Target: a density of 6.120 g/cm³ ± 0.080 g/cm³. Candidates: 12 crystals of space group I-42m that contain selenium. Method: LDA, CP2K, one candidate per run. Already available for all candidates is the mean atomic mass, tabulated below.

| candidate | mean atomic mass (u) |
|---|---|
| Mg2GaAgSe4 | 68 |
| Cu2HgSnSe4 | 95 |
| Cs2GaInSe4 | 96 |
| GaIn3Se4 | 91 |
| CdCu2SnSe4 | 84 |
| Rb2GaInSe4 | 84 |
| AlIn3Se4 | 86 |
| CdCu2GeSe4 | 79 |
| K2GaInSe4 | 72 |
| Ag2HgSnSe4 | 106 |
| GaInCu2Se4 | 78 |
| GaCd2AgSe4 | 90 |

Earlier work on crystals of space group I-42m that contain selenium shows that a higher mean atomic mass is mostly found together with a higher density, and this is used to direct the search.

The first candidate is CdCu2SnSe4, and its density comes out at 5.959 g/cm³. Below target. Next: AlIn3Se4, higher mean atomic mass (86 u). Result: 5.737 g/cm³. Deviation from the rule for AlIn3Se4: result further from target. The mean atomic mass is not all that counts. Search continued. Since the value lies below the target, GaIn3Se4 is chosen for its higher mean atomic mass of 91 u. Its result is 6.114 g/cm³. That identifies the crystal in question, and the search stops here.